**Search for the share of Zn replaced by Hg at which NaZnAs (P4/nmm) reaches a set lattice parameter c**

I want to find the share of Zn replaced by Hg at which NaZnAs (P4/nmm) has a lattice parameter c of 7.2600 Å, within 0.0030 Å. For this, I run PET-OMat-S calculations in UPET. The protocol allows runs at 0, 25, 50, 75 and 100 % and at no other settings.

At 0 %, the first calculation yields 7.1176 Å. The first run, at the extreme end of the available settings, gave a result that was too low, so only the settings on one side of it remain. I continue with 50 %, which gives 7.2426 Å. I continue further in the same direction, to 75 %. The result is 7.2617 Å. That meets the target of 7.2600 Å within the tolerance, and the search ends after three runs.